Which of 11 crystals of space group Cm that contain nitrogen has a minimum direct gap of 2.84 eV, within a tolerance of 0.07 eV? To answer this, the minimum direct gap of individual candidates is calculated in turn with r2SCAN in VASP. The crystal structures used in these calculations had previously been relaxed with PBE.

The mean atomic mass of each candidate is already known and is listed in the following table.

```json
[
  {"candidate": "Al3Ga3In2N8", "mean atomic mass (u)": 39.5},
  {"candidate": "ScAl2N3", "mean atomic mass (u)": 23.5},
  {"candidate": "Al2B2PN3", "mean atomic mass (u)": 18.6},
  {"candidate": "Y3Al3In2N8", "mean atomic mass (u)": 43.1},
  {"candidate": "ZrTi5N4O6", "mean atomic mass (u)": 30.2},
  {"candidate": "YGaIn2N4", "mean atomic mass (u)": 55.5},
  {"candidate": "Sc2AlIn2BN6", "mean atomic mass (u)": 36.8},
  {"candidate": "Y2ScInN4", "mean atomic mass (u)": 49.2},
  {"candidate": "YSc2Al2N5", "mean atomic mass (u)": 30.3},
  {"candidate": "ScGaIn2N4", "mean atomic mass (u)": 50.0},
  {"candidate": "InB2N3", "mean atomic mass (u)": 29.7}
]
```

As earlier results for crystals of space group Cm that contain nitrogen show, those with a higher mean atomic mass mostly have a smaller minimum direct gap, and this relationship informs the order in which candidates are examined.

For ScAl2N3, the first crystal considered, the minimum direct gap comes out as 4.07 eV. To lower the result, a candidate with a higher mean atomic mass is selected, namely Al3Ga3In2N8 (39.5 u). It yields 1.68 eV. The straight line defined by the last two results reaches the target at a mean atomic mass of approximately 31.7 u. The next calculation is therefore made for YSc2Al2N5, whose mean atomic mass of 30.3 u is closest, and gives 1.87 eV. The result is below the target, which points to a crystal with a lower mean atomic mass. For InB2N3, with a mean atomic mass of 29.7 u, the value obtained is 2.86 eV. The result matches the target of 2.84 eV within the tolerance, so this crystal is identified as the one sought.